Calculations with r2SCAN in the unnamed plane-wave code are run on one candidate at a time to find which of 16 crystals that contain palladium has a maximum zone-centre phonon frequency without LO shift of 628.0 cm⁻¹, within 20.0 cm⁻¹. Listed below is the mean atomic mass of each candidate, known beforehand.

```
candidate	structure	mean atomic mass (u)
La2CuPd	P4/mmm	111.95
InPd	WC type	110.62
AuPd	P4/mmm	151.69
Mg2AgPd	P4/mmm	65.72
TiPd3	Cu3Au type	91.78
TiPd3Si8	Pm-3m	49.32
PdPtSi2	P2_1/m	89.42
Li2PdO2	Immm	30.46
Li2PdSe2	Immm	55.65
Pd2SiGe	P4/mmm	78.39
ScPdSn	half-Heusler	90.03
CoPd3Si8	Pm-3m	50.24
NiPdO2	R-3m	49.28
Fe2PdPt5	I4/mmm	149.19
PdW2B2	Immm	99.14
PdSi2	fluorite	54.20
```

In crystals that contain palladium, as earlier results show, a lower maximum zone-centre phonon frequency without LO shift mostly accompanies a higher mean atomic mass. The search uses this as a guide.

The first candidate is TiPd3Si8, with a maximum zone-centre phonon frequency without LO shift of 375.7 cm⁻¹. As the value is below the target, Li2PdO2 is chosen next for its lower mean atomic mass of 30.46 u. It yields 623.3 cm⁻¹. This crystal is the one sought, and the search ends.